# The net spin moment per atom of crystals that contain chromium: locating a chosen value

To find which of 11 crystals that contain chromium reaches a net spin moment per atom of 0.375 μB within 0.010 μB, calculations with PBE+U in VASP are made candidate by candidate. Earlier calculations provide the volume per atom for every candidate, as collected in the following table.

```json
[
  {"candidate": "V9CrO15F5 (Amm2)", "volume per atom (Å³)": 10.98},
  {"candidate": "CaLaCr3O7 (P2_1)", "volume per atom (Å³)": 13.12},
  {"candidate": "Rb3CrNiO4 (Cmcm)", "volume per atom (Å³)": 19.78},
  {"candidate": "NaLiCr3O7 (Pm)", "volume per atom (Å³)": 11.83},
  {"candidate": "CrNi3Ag4O8 (R-3m)", "volume per atom (Å³)": 11.20},
  {"candidate": "Cr2NiPtO6 (Cmmm)", "volume per atom (Å³)": 11.07},
  {"candidate": "NaMgCrF6 (P321)", "volume per atom (Å³)": 12.28},
  {"candidate": "KCr3F10 (Fdd2)", "volume per atom (Å³)": 14.60},
  {"candidate": "Na2CrSiO5 (Pmmn)", "volume per atom (Å³)": 12.05},
  {"candidate": "Cr2CuF7 (C2/c)", "volume per atom (Å³)": 14.08},
  {"candidate": "Li2Cr3TeO8 (P6_3mc)", "volume per atom (Å³)": 10.86}
]
```

Among crystals that contain chromium, a larger volume per atom has mostly gone with a smaller net spin moment per atom in earlier results, and this guides the search. The search starts with KCr3F10, which gives 0.214 μB. That is too low, so a crystal with a smaller volume per atom comes next: NaMgCrF6, whose volume per atom is 12.28 Å³. It gives 0.333 μB. On a straight line through the two latest results, the target lies near a volume per atom of 11.46 Å³. Among the remaining candidates, CrNi3Ag4O8 (11.20 Å³) is closest and yields 0.375 μB. Since this is within the tolerance of the target value, this crystal is the one that was looked for, found after three runs.